Which of 14 crystals that contain magnesium has a minimum direct gap of 3.93 eV, to within 0.10 eV? Each candidate is calculated in turn with PBE0@PBE in GPAW. All structures used here had previously been relaxed with r2SCAN.

Each candidate's mean atomic mass is available beforehand and is given in the table.

```
candidate           structure  mean atomic mass (u)
Mg2HfGeO6                  R3                  39.6
Mg3P2                   Pn-3m                  27.0
MgZn2Cd3O6               P31m                  49.0
KMgP                   P4/nmm                  31.5
Mg3Zn2CdTe6              P31m                  90.1
MgZn3O4                  Amm2                  35.6
MgZnTeSe                 P3m1                  74.1
SrMgO2                 P4/mmm                  36.0
MgHgTe2                   R3m                 120.0
Mg5Hg3SeS7               P3m1                  64.2
NaMgAlO3                 C2/c                  20.4
MgZrO3       cubic perovskite                  32.7
MgSe                 wurtzite                  51.6
Mg2In2O5             P6_3/mmc                  39.8
```

Candidates are picked using a trend seen in earlier results for crystals that contain magnesium, where a higher mean atomic mass mostly goes with a smaller minimum direct gap.

1. The search starts with MgHgTe2, which gives 1.56 eV.
2. The value is below the target. The next candidate has a lower mean atomic mass: MgZnTeSe, at 74.1 u, which gives 2.01 eV.
3. The result falls short of the target, so a crystal with a lower mean atomic mass is needed. MgZn3O4, with 35.6 u, gives 3.87 eV.

The search is complete after three runs, as this is the crystal sought.